The question is at what pressure the mean nearest-neighbour distance of KHf2InO6 (P4/mmm) equals 2.1590 Å, give or take 0.0010 Å. Each run is an r2SCAN calculation in GPAW 26.7.0. The available settings are 0, 2.5, 5 and 7.5 GPa, and no others.

We start at 0 GPa and get 2.1853 Å.

The value so far is too high. Since pressure usually brings the atoms closer together, the next setting to try is 2.5 GPa. It gives 2.1760 Å.

A linear estimate from the last two points puts the target near 7.1 GPa. We run the closest available setting, 7.5 GPa, and get 2.1590 Å.

This meets the target, and we stop.